The mean nearest-neighbour distance of SrAgSF (P4/nmm) should come to 2.551 Å (tolerance 0.001 Å). The strain along [001] under uniaxial stress is varied, and each setting is calculated with PBEsol in VASP. Runs can be done only at -3.6, -2.4, -1.2 and 0 %.

The first setting tried is -3.6 %, which gives 2.544 Å. Stretching a crystal usually moves its atoms apart. With the value too low, that points to -2.4 % as the next setting. Result: 2.547 Å. On a linear estimate the target lies at about -0.8 %. The closest setting that can be run is -1.2 %: 2.551 Å. Target reached, and the search ends after three runs.

In the order they were carried out, the runs were as follows.

| strain (%) | mean nearest-neighbour distance (Å) |
|---|---|
| -3.6 | 2.544 |
| -2.4 | 2.547 |
| -1.2 | 2.551 |